Calculations with SevenNet-l3i5 in SevenNet are used to find the share of Pt replaced by Pd at which the density of La3Pt2 (R-3) equals 7.374 g/cm³ to within 0.100 g/cm³. Within this work, runs are possible at 0, 33.3, 66.7, 83.3 and 100 % and at no other settings.

Starting at 83.3 %, the calculation gives 7.726 g/cm³.

This is too high, and a single run does not show which way to go, so a second run is made at 100 %. It gives 7.382 g/cm³.

Since this result is close enough to the target of 7.374 g/cm³, the search ends.